For VSe (Cmcm), we look for the strain along [010] under uniaxial stress that gives a density of 6.378 g/cm³ (within 0.006 g/cm³). Calculations with PBEsol in GPAW will tell us. The available settings are -1.5, 0, +1.5 and +3 %. No values in between can be computed here.

Run one, at 0 %, gives 6.421 g/cm³.

Physics tells us that stretching a crystal usually lowers its density. The value is too high, so we step to +3 %. The result is 6.341 g/cm³.

From a straight line through the last two results, we expect the target near +1.6 %. The nearest setting on offer is +1.5 %. There we get 6.379 g/cm³.

The result lies within the tolerance. The search is over after three runs.